The task is to find which of 8 crystals that contain scandium comes to a density of 5.238 g/cm³, allowing 0.090 g/cm³. The candidates are calculated with PBEsol in VASP, one at a time. Before the search starts, the mean atomic mass of each candidate is known. The values are given below.

```json
[
  {"candidate": "YSc3Al2N6", "structure": "Pmm2", "mean atomic mass (u)": 30.15},
  {"candidate": "SmScIr4", "structure": "F-43m", "mean atomic mass (u)": 160.70},
  {"candidate": "Sc4O", "structure": "Pm-3m", "mean atomic mass (u)": 39.16},
  {"candidate": "ScAl3B2N6", "structure": "P1", "mean atomic mass (u)": 19.30},
  {"candidate": "ScH2", "structure": "fluorite", "mean atomic mass (u)": 15.66},
  {"candidate": "Sc5AlIn2N8", "structure": "P2", "mean atomic mass (u)": 37.09},
  {"candidate": "ScAlIn2O6", "structure": "R3", "mean atomic mass (u)": 39.76},
  {"candidate": "Sc2Si2O7", "structure": "Fd-3m", "mean atomic mass (u)": 23.46}
]
```

Previous results for crystals that contain scandium indicate that the density is mostly higher where the mean atomic mass is higher. This relation guided the search. ScAlIn2O6 is calculated first, with a result of 5.825 g/cm³. The value is too high. The next choice is therefore YSc3Al2N6, which has a lower mean atomic mass of 30.15 u, and its result is 4.596 g/cm³. A linear estimate points to a mean atomic mass of about 35.17 u. Among the remaining crystals, Sc5AlIn2N8 is closest (37.09 u). For it, 5.495 g/cm³ is found. At this point the search has to end. The results so far, read together with the rule we followed, point to a mean atomic mass somewhere between 30.15 u and 37.09 u, but there is no candidate left to try in that interval. Of the three runs, the one for Sc5AlIn2N8 came nearest, giving 5.495 g/cm³.